The volume per atom of SrZrO3 (cubic perovskite) is calculated at several values of pressure with PBEsol in VASP, until it reaches 13.881 Å³ to within 0.020 Å³. Results can only be obtained for 0, 1.5, 3 and 6 GPa.

The first run, at 6 GPa, gives 13.656 Å³. At this stage the result is too low. It is known that pressure lowers the volume per atom, so the search moved to 1.5 GPa, which gave 14.001 Å³.

A straight line through the last two runs reaches the target at about 3.1 GPa. The nearest available setting is 3 GPa, which gives 13.881 Å³. This lies within the tolerance, so the search ends here.

The table below gives every run, in chronological order.

| pressure (GPa) | volume per atom (Å³) |
|---|---|
| 6 | 13.656 |
| 1.5 | 14.001 |
| 3 | 13.881 |